### Searching crystals with the Heusler structure that contain tin for a given minimum optical phonon frequency

Problem: find a crystal among 8 crystals with the Heusler structure that contain tin with a minimum optical phonon frequency of 166 cm⁻¹, within 2 cm⁻¹. Method: calculate the minimum optical phonon frequency with PBE in VASP, candidate by candidate. The table below lists the bulk modulus of every candidate, taken from earlier calculations.

\begin{tabular}{lr}
\hline
candidate & bulk modulus (GPa) \\
\hline
Ni2AuSn & 147.7 \\
TiCo2Sn & 165.5 \\
Li2MnSn & 39.7 \\
MnNi2Sn & 140.9 \\
Ni2AgSn & 134.0 \\
CuRh2Sn & 179.0 \\
LiAg2Sn & 60.5 \\
CoRu2Sn & 194.8 \\
\hline
\end{tabular}

In crystals with the Heusler structure that contain tin, as earlier results show, the minimum optical phonon frequency is mostly higher where the bulk modulus is higher. This points to which candidate to take.

First, Ni2AgSn is calculated. The result is 139 cm⁻¹.

This is too low, so the next candidate should have a higher bulk modulus: CuRh2Sn, with 179.0 GPa. It gives 158 cm⁻¹.

To bring the value up, we pick a crystal whose bulk modulus is higher: CoRu2Sn, at 194.8 GPa. The result is 165 cm⁻¹.

Its value matches the target of 166 cm⁻¹ within the tolerance, and the search stops after three runs.